# Matching a wanted minimum direct gap across crystals of space group Pm

Target: a minimum direct gap of 2.09 eV within 0.08 eV, among 9 crystals of space group Pm. Each candidate is calculated in turn with PW91 in GPAW. Before these calculations, all structures were relaxed with r2SCAN. Known mean atomic mass of each candidate:

```
candidate      mean atomic mass (u)
Sn4Te2SeS                     105.1
Sn6Pb2Te2Se5S                 113.0
Si5GeN8                        23.2
Ge2Sn6Te2Se5S                  96.2
Zr2TiPb3O9                     66.4
Mg3Zn5O8                       33.0
Hf2TiPb3O9                     78.0
Si5Ge6Sn                       57.9
Mg3Zn5Te8                      88.8
```

Earlier results for crystals of space group Pm show that a higher mean atomic mass mostly goes with a smaller minimum direct gap. This guides the choice of candidates.

1. The first candidate, Ge2Sn6Te2Se5S, gives 0.99 eV.
2. Since the result falls short, the next pick has a lower mean atomic mass: Zr2TiPb3O9 at 66.4 u, yielding 2.80 eV.
3. A straight line through the last two results gives a mean atomic mass of about 78.1 u. The nearest candidate left, Hf2TiPb3O9 with 78.0 u, gives 2.73 eV.
4. The result is too high, which points to a higher mean atomic mass. The next candidate is therefore Mg3Zn5Te8, with a mean atomic mass of 88.8 u, and it gives 1.49 eV.

After four runs, the search stops without a result. Its rule and the values found so far call for a mean atomic mass between 78.0 u and 88.8 u, and no candidate left to try lies in that range. The closest value, 1.49 eV, belongs to Mg3Zn5Te8.